We ask at which strain along [001] under uniaxial stress the volume per atom of Ni5Pt (Cmmm) reaches 11.802 Å³, within 0.006 Å³. MACE-MPA-0 calculations in MACE 0.3.16 answer this. Calculations are available only at -2, -1, 0, +1 and +2 %.

The search begins at -1 %, with a result of 11.763 Å³. So far the value is too low. The next setting is 0 %, chosen because stretching a crystal usually gives it more volume. It gives 11.790 Å³. The direction is right. The step was not large enough, so we continue to +1 %. It gives 11.821 Å³. Between the neighbouring settings 0 % and +1 %, the result passes through the target of 11.802 Å³. Neither setting is within the tolerance. The nearest result is 11.790 Å³ at 0 %. By linear interpolation, the target would be reached at about +0.4 %.